The workflow varies the pressure for NaLiTa2S6 (R32). It stops when the calculated mean nearest-neighbour distance is within 0.0080 Å of 2.4388 Å. All runs use PBEsol in VASP. Only the settings 0, 5, 10, 15 and 20 GPa are available for runs.

Run one uses 10 GPa. It yields 2.3439 Å. The value so far is too low. Since pressure usually brings the atoms closer together, the next setting is taken from the side this points to. That setting is 0 GPa. It gives 2.4414 Å. This meets the tolerance. The workflow ends the search.